We are looking among 9 crystals of two elements for one with a maximum zone-centre phonon frequency without LO shift of 680 cm⁻¹, to within 20 cm⁻¹. Each candidate is calculated separately with LDA in SIESTA.

Earlier calculations give the mean nearest-neighbour distance for each candidate, as listed below.

```
candidate   structure  mean nearest-neighbour distance (Å)
NaCl        rock salt                                2.743
LiCl        rock salt                                2.488
Al3Au      Cu3Au type                                2.815
HfS2        CdI2 type                                2.512
NbN         NiAs type                                2.188
ZnAg           P4/mmm                                2.665
SiO2        CdI2 type                                1.783
Li3As          P6/mmm                                2.493
HfIr3      Cu3Au type                                2.752
```

Earlier results for crystals of two elements show that those with a larger mean nearest-neighbour distance mostly have a lower maximum zone-centre phonon frequency without LO shift. We use this to guide the choice among the candidates.

We begin with SiO2 and obtain 853 cm⁻¹.

Above target, so we go to NbN, whose mean nearest-neighbour distance is larger at 2.188 Å. Result: 678 cm⁻¹.

That meets the target of 680 cm⁻¹ within the tolerance, and the search stops here.